### Co4Si3Ge (R3): setting the mean nearest-neighbour distance by changing the biaxial strain in the (10-10) plane

This search looks for the biaxial strain in the (10-10) plane at which the mean nearest-neighbour distance of Co4Si3Ge (R3) comes to 2.278 Å, within 0.002 Å. Each run uses PET-MAD-S 1.6 in UPET 0.3.1. Only the values -3, -2, -1 and 0 % can be sampled in the calculations.

The search begins at 0 %, which gives 2.297 Å.

The last value was too high. It is known that stretching a crystal usually moves its atoms apart. This points to -2 % as the next setting. The run gave 2.279 Å. The result is within the tolerance, so the search stops. In total we made two runs.